Using PBEsol in GPAW 26.7.0, the biaxial strain in the (10-10) plane was adjusted from run to run to bring the density of GeSn3Te4 (R3m) to 6.69 g/cm³, within 0.02 g/cm³. The available settings are limited to -2.4, -1.2, 0, +1.2 and +2.4 %.

A first calculation at 0 % returns 6.50 g/cm³. It is known that stretching a crystal usually lowers its density. As the value at this point was too low, -2.4 % was chosen next and returned 6.68 g/cm³. The value is accepted, being within the tolerance, and the search ends.